This record follows a search for the biaxial strain in its plane that brings the electron affinity of InSe (single layer) to 4.942 eV, within 0.020 eV. All runs used LDA in PySCF. All crystal structures were first relaxed with PBE, and the calculations were then done on those structures. Keep in mind that runs exist for -1.5, -0.75, 0, +0.75 and +1.5 % only.

A first calculation at 0 % yields 4.852 eV. Too low. Since one point says nothing about the direction, we make a second run at -0.75 %, which gives 4.761 eV. A linear estimate from the last two runs puts the target near +0.74 %. We use the closest available setting, +0.75 %, and get 4.941 eV. The result lies within the tolerance, and no further runs are needed.